We sought, among 15 indium-doped crystals, a crystal with a maximum gap near the Fermi level of 2.676 eV to within 0.100 eV. Candidates were calculated one after another with PBEsol using the unnamed plane-wave code.

As a starting point, the table below lists the distance to the site's neighbours of each candidate as obtained in earlier calculations.

| candidate | crystal structure | defect | mean distance to neighbours (Å) |
|---|---|---|---|
| GaAlP2 | R3m | In-doped, cell of 28 atoms | 2.5436 |
| ZnSiO3 | R-3 | In-doped, cell of 40 atoms | 2.1059 |
| Si3Ge3N8 | Pm | In-doped, cell of 28 atoms | 2.0264 |
| Mg2CdHgTe4 | P3m1 | In-doped, cell of 32 atoms | 2.8905 |
| NaTi2BiO6 | R3 | In-doped, cell of 40 atoms | 2.0914 |
| Ge3N4 | P31c | In-doped, cell of 28 atoms | 2.0559 |
| ZnCd4Te4Se | I-4m2 | In-doped, cell of 50 atoms | 2.8565 |
| Ba2ZnAsN | P2_1/m | In-doped, cell of 40 atoms | 2.0939 |
| MgZnO2 | P4/mmm | In-doped, cell of 32 atoms | 2.1951 |
| GaP | R-3m | In-doped, cell of 52 atoms | 2.5303 |
| Zn2Cd2SeS3 | R3m | In-doped, cell of 32 atoms | 2.5374 |
| BeAg2SiS4 | I-4 | In-doped, cell of 40 atoms | 2.4411 |
| GaAgTe2 | I-42d | In-doped, cell of 32 atoms | 2.7905 |
| Mg2ZnO3 | P-3m1 | In-doped, cell of 54 atoms | 2.1894 |
| LaLuF6 | P2/m | In-doped, cell of 32 atoms | 2.2969 |

For indium-doped crystals, earlier results indicate that the maximum gap near the Fermi level is mostly smaller where the distance to the site's neighbours is larger. The search made use of this relation.

The search started with In-doped ZnSiO3, whose maximum gap near the Fermi level comes out as 3.194 eV. The value lies above the target. The next candidate, In-doped Mg2ZnO3, has a larger distance to the site's neighbours of 2.1894 Å and gives 2.769 eV. Thus In-doped Mg2ZnO3, with a result of 2.769 eV, fulfils the target of 2.676 eV.